To find a crystal with a transverse speed of sound of 2.84 km/s, within 0.05 km/s, candidates from a set of 9 crystals of three elements are calculated one by one. The calculations use MACE-MPA-0 in MACE.

Below, the candidates are listed with their mean atomic mass, which did not need to be calculated for the search.

```
candidate     structure  mean atomic mass (u)
NbAlTe2           P-3m1                  93.8
AlCuIr             Imma                  94.2
LiAgTe     half-Heusler                  80.8
Sc2CdO4          spinel                  38.0
NbAlO4             P2_1                  30.6
TiSn3S8            R-3m                  55.0
Zr3TiO8            C222                  37.5
MgGeAs2           I-42d                  61.7
HgGeO3             R-3c                  64.2
```

Among crystals of three elements, earlier results suggest that the transverse speed of sound mostly falls as the mean atomic mass rises. The search uses this to choose the next candidate.

For the first candidate, NbAlTe2, the calculation gives 1.98 km/s.

Too low, so the next choice is HgGeO3, whose mean atomic mass is lower (64.2 u). The result is 2.87 km/s.

The search stops here, since this crystal is the one that was looked for.